Search over share of Al replaced by In for a target volume per atom in AlN (zinc blende)

Using UPET 0.3.1 with PET-OMat-S+D3(BJ), we locate the share of Al replaced by In at which AlN (zinc blende) reaches a volume per atom of 10.59 Å³ to within 0.30 Å³. The available settings are limited to 0, 25, 50, 75 and 100 %.

At 50 %, the first calculation yields 12.84 Å³.

Since one run alone does not reveal the direction and the value is too high, we try 100 % next and obtain 15.77 Å³.

A linear estimate from the last two runs places the target near 12 %. We run the closest available setting, 0 %, and obtain 10.44 Å³.

The search therefore ends after three runs, since the result falls within the tolerance.